Which of 11 crystals that contain sulfur has an effective hole mass of 0.57 mₑ, within 0.02 mₑ? Candidates are calculated one by one with HSE06 in the unnamed plane-wave code.

Band gap of the candidates, from earlier calculations:

| candidate | structure | band gap (eV) |
|---|---|---|
| MgCdS2 | P3m1 | 3.0 |
| CdCu2SnSeS3 | Cm | 1.1 |
| Zn3Cd2SeS4 | I-4m2 | 2.3 |
| SrMnSO6 | P312 | 3.8 |
| ZnS | wurtzite | 3.3 |
| ZnS | R3m | 3.3 |
| AlGaS5 | I-4 | 2.8 |
| In2Cu2Se3S | C2 | 1.0 |
| MgCu2SiSe2S2 | Fmm2 | 2.4 |
| Cu2HgSiS4 | I-42m | 1.7 |
| CuInS2 | P-4m2 | 1.2 |

The choice follows a trend seen before in crystals that contain sulfur. A larger band gap there mostly means a larger effective hole mass.

1. First candidate: In2Cu2Se3S. Effective hole mass: 0.34 mₑ.
2. This lies below the target. A crystal with a larger band gap is tried next: CuInS2, at 1.2 eV. The result is 0.37 mₑ.
3. Straight-line estimate for band gap: 2.5 eV. Of the remaining crystals, MgCu2SiSe2S2 (2.4 eV) comes closest. Result 0.56 mₑ.

This crystal meets the target within tolerance. The search stops here.